Target: maximum zone-centre phonon frequency without LO shift = 314 cm⁻¹ ± 10 cm⁻¹. Candidates: 10 crystals that contain bismuth. Method: PET-OMat-S+D3(BJ) in UPET 0.3.1, one candidate per run. The table lists the volume per atom of each candidate as obtained in earlier calculations.

```
candidate	volume per atom (Å³)
TiCoBi (half-Heusler)	17.6
BiSbTe2S (C2/m)	29.9
In5BiSb4 (R3m)	35.8
BiClO (P4/nmm)	18.6
BiSbTe2Se (P2/m)	30.7
GeSnBi4Te8 (Cm)	32.5
Bi3Sb5 (R3m)	32.1
BiSb3Te3Se3 (R3m)	29.5
Al12BiSb2As3P6 (P1)	23.0
YBiSe2S (R3m)	26.9
```

For crystals that contain bismuth, earlier results indicate that the maximum zone-centre phonon frequency without LO shift is mostly lower where the volume per atom is larger. The search uses this as a guide. BiClO is calculated first. Its maximum zone-centre phonon frequency without LO shift is 483 cm⁻¹. Too high. Next: YBiSe2S, with a larger volume per atom (26.9 Å³). Result: 249 cm⁻¹. A straight line through the last two results puts the target at a volume per atom of about 24.6 Å³. Of the crystals left, Al12BiSb2As3P6 comes nearest, with 23.0 Å³, and gives 427 cm⁻¹. Search for 314 cm⁻¹: closed without a match. The volume per atom sought lies between 23.0 Å³ and 26.9 Å³, as inferred from the results so far and from the search rule. No remaining candidate lies in that interval. Best result: 249 cm⁻¹, for YBiSe2S.